The question is which of 12 crystals that contain zirconium has a volume per atom of 16.94 Å³, within 0.30 Å³. The volume per atom is calculated with SevenNet-l3i5 in SevenNet 0.13.0, one candidate at a time.

The candidates and their known mean atomic mass are these:

```
candidate   structure  mean atomic mass (u)
ZrHfTiN3         P3m1                  59.9
ZrTiGe2O6        Pmm2                  38.0
SrZrTiPbO6         Pm                  53.0
Zr2HfTiO8        C2/m                  44.7
Zr4TiN5          R-3m                  48.3
Zr2CoCu            Pm                  76.2
Zr2CuPt        P4/mmm                 110.3
Sr4ZrHfO8        P2/m                  53.4
Zr3TiO8          C222                  37.5
ZrO2           rutile                  41.1
BaZrAg2Te4       Cmm2                 119.3
Sr2ZrTiO6        Pmna                  41.0
```

Among crystals that contain zirconium, a higher mean atomic mass has mostly come with a larger volume per atom in earlier results, which guides the selection.

For Sr2ZrTiO6, the first candidate, the volume per atom comes out as 13.38 Å³. Since the result is too low, Sr4ZrHfO8 is taken next, with its higher mean atomic mass of 53.4 u. It gives 15.29 Å³. A straight line through the two latest results suggests a mean atomic mass near 64.1 u. The remaining crystal closest to it is ZrHfTiN3 (59.9 u), with a result of 11.23 Å³. For ZrHfTiN3, the result departs from the target despite the rule of thumb. The mean atomic mass is evidently not the only factor, and the search proceeds. Since the result is too low, Zr2CoCu is taken next, with its higher mean atomic mass of 76.2 u. It gives 17.06 Å³. This crystal matches the target, and the search ends here.